At which biaxial strain in the (0001) plane does the minimum direct gap of BP (wurtzite) reach 2.62 eV, within 0.01 eV? Calculations with PBEsol+D3(BJ) in VASP can answer this. Before these calculations, the structures had been relaxed with PBE. Runs were possible at a fixed set of settings only. These were -2, -1, 0, +1 and +2 %.

A first calculation at 0 % gives 2.68 eV. The result is above the target. We need a second point to learn the direction. At +1 %, we get 2.62 eV. The value is within the tolerance. No further runs are needed.